### Matching a target minimum direct gap within crystals of space group C2/m

The search covers 17 crystals of space group C2/m for a minimum direct gap of 4.141 eV, within 0.200 eV. Each candidate is run separately with r2SCAN in VASP. The table lists the volume per atom of each candidate, as known from earlier calculations.

```
candidate,volume per atom (Å³)
ZnPb4Te5,32.91
Sc4AlInN6,11.17
VGaO4,11.35
SrCaZn4P4,19.78
HfPtSn2Se8,26.05
LaTaPb2O6,15.56
Al3InO6,10.73
AlIn3N4,11.64
Y3ScGa2N6,12.41
Sn5PbTe6,32.80
TaGaO4,12.51
Hg2Pb3S5,24.44
KTlO,23.47
Li2LaAlO4,12.63
HfSn3O8,12.23
Ge3Te2Se,25.08
YSc2N3,12.58
```

Earlier results for crystals of space group C2/m show that a larger volume per atom mostly goes with a smaller minimum direct gap, which guides the choice.

First up is LaTaPb2O6, at 2.404 eV. The result is too low. Next comes Al3InO6, whose volume per atom is smaller (10.73 Å³). It gives 4.149 eV. This crystal is the one the search was looking for.